The question is at which share of Se replaced by Te the band gap of PtSnSe2S2 (single layer) comes to 0.421 eV, within 0.040 eV. It was answered by calculations with PBEsol using Quantum ESPRESSO. Calculations can be performed only at the following settings: 0, 25, 50 and 100 %.

At 0 %, the first calculation yielded 0.712 eV.

With the first run placed at the end of the range and its value found to be too high, the settings on one side were excluded. The calculation at 25 % followed and gave 0.414 eV. The target of 0.421 eV was thus met within the tolerance, and no further runs were made.